**Finding the pressure that gives a target density for AlRu (CsCl type)**

Target: density of AlRu (CsCl type) equal to 8.20 g/cm³ within 0.02 g/cm³, varying pressure. Method LAK, code VASP 6.6.1. The setting can only take the values 0, 3, 6 and 12 GPa.

The initial calculation at 0 GPa gives 7.80 g/cm³. The value so far is too low. Since pressure raises the density, the next setting to try is 3 GPa, which gives 7.91 g/cm³. A straight-line estimate through the last two runs gives about 10.9 GPa. Running the nearest setting, 12 GPa, yields 8.21 g/cm³. That is close enough to 8.20 g/cm³ to be within the tolerance, so no further runs are needed.